Reaching a wanted mean nearest-neighbour distance in AlN (wurtzite): a scan of the biaxial strain in the (11-20) plane

Calculations with MEAM in LAMMPS are used to find the biaxial strain in the (11-20) plane at which AlN (wurtzite) has a mean nearest-neighbour distance of 1.898 Å, to within 0.001 Å. The choice is limited to 0, +0.8, +1.6 and +2.4 %, because runs were possible only at these settings.

At 0 %, the first calculation gives 1.893 Å. Up to this point the value was too low. It is known that stretching a crystal usually moves its atoms apart, so the search moved to +0.8 % and obtained 1.895 Å. The value approached the target but did not reach it, so +2.4 % is tried next and gives 1.902 Å. The last two runs give a linear estimate of about +1.49 %. The nearest setting to this is +1.6 %, where the result is 1.898 Å. The difference from the target is within the tolerance, and the search was complete after four runs.

The table below lists all runs described above, in the order in which they were made.

```json
[
  {"strain (%)": 0, "mean nearest-neighbour distance (Å)": 1.893},
  {"strain (%)": 0.8, "mean nearest-neighbour distance (Å)": 1.895},
  {"strain (%)": 2.4, "mean nearest-neighbour distance (Å)": 1.902},
  {"strain (%)": 1.6, "mean nearest-neighbour distance (Å)": 1.898}
]
```